I want to find which of 12 crystals that contain titanium has a density of states near the Fermi level of 0.62 states/eV per atom, within 0.02 states/eV per atom. I calculate the density of states near the Fermi level for one candidate at a time with WC in Elk. Before these runs, the structures were relaxed with PBEsol. I list the known mean atomic mass of every candidate here:

| candidate | structure | mean atomic mass (u) |
|---|---|---|
| TiNbC2 | R-3m | 41.20 |
| Ti2CrSi6 | C222 | 35.14 |
| TiMoN | I-4m2 | 52.61 |
| TiAlNiRu | P4mm | 58.65 |
| Ti6Si2Ge | P-62m | 46.22 |
| TiH2 | I4/mmm | 16.63 |
| TiNi | CsCl type | 53.28 |
| ZrTiNiSi3 | Amm2 | 47.01 |
| TiAlNi2 | Heusler | 48.06 |
| TiNbC2 | P4/mmm | 41.20 |
| TiNbGe2 | R-3m | 71.51 |
| TiTaGe2 | P4/mmm | 93.52 |

I go by a trend among crystals that contain titanium: a higher mean atomic mass usually comes with a higher density of states near the Fermi level. Candidate 1 is TiTaGe2. Result: 0.70 states/eV per atom. To bring the value down I chose TiAlNiRu, whose mean atomic mass of 58.65 u is lower. Its result is 0.38 states/eV per atom. To bring the value up I chose TiNbGe2, whose mean atomic mass of 71.51 u is higher. Its result is 0.63 states/eV per atom. This is within tolerance, so the search ends here after three runs.